Strain along [0001] under uniaxial stress required for a given density of Mg3Sb2 (P-3m1)

This search looks for the strain along [0001] under uniaxial stress that gives Mg3Sb2 (P-3m1) a density of 4.192 g/cm³, allowing 0.004 g/cm³. All runs are done in Quantum ESPRESSO 7.5 with LDA. Only the settings -1.6, -0.8, 0, +0.8 and +1.6 % are accessible to the calculations.

Starting point: -0.8 %, with a result of 4.236 g/cm³. The current value is too high. Since stretching a crystal usually lowers its density, the next run moves to 0 %, which gives 4.215 g/cm³. A straight line through the last two runs reaches the target at about +0.88 %. The nearest available setting is +0.8 %, which gives 4.195 g/cm³. This meets the target of 4.192 g/cm³ within the tolerance, and the search is complete after three runs.